## Crystals of three elements: locating a crystal with a prescribed longitudinal speed of sound

From 13 crystals of three elements, a crystal with a longitudinal speed of sound of 1.8 km/s, within 0.2 km/s, was sought. Each candidate was calculated individually with AM05 in SIESTA. Earlier calculations had given the mean nearest-neighbour distance of every candidate. These values are collected in the following table.

\begin{tabular}{lr}
\hline
candidate & mean nearest-neighbour distance (Å) \\
\hline
Zn2HgS3 (P3m1) & 2.38 \\
YAlN2 (R-3m) & 2.21 \\
Zn2TeSe (P3m1) & 2.52 \\
MgCd2Te3 (P6\_3mc) & 2.83 \\
ReTeS (F-43m) & 2.49 \\
MgHgS2 (R3m) & 2.49 \\
Pb2SeS (P4/mmm) & 3.03 \\
Cs3KAu4 (Im-3m) & 3.60 \\
GaBP2 (P-4m2) & 2.11 \\
GaCuO2 (R-3m) & 1.89 \\
Sn5Te4S (I4/mmm) & 3.04 \\
Ga2CdS4 (I-4) & 2.34 \\
NbCu3Te4 (P-43m) & 2.61 \\
\hline
\end{tabular}

Earlier results for crystals of three elements had shown a tendency for those with a larger mean nearest-neighbour distance to have a lower longitudinal speed of sound, and the search made use of this. The first candidate was ReTeS, for which the longitudinal speed of sound came out as 3.9 km/s. As the last result was too high, the search moved to a larger mean nearest-neighbour distance and took Pb2SeS (3.03 Å), giving 3.5 km/s. Since the value exceeded the target, the next candidate had a larger mean nearest-neighbour distance. This was Cs3KAu4 (3.60 Å), which gave 1.8 km/s. This crystal was therefore the one sought, and the search ended.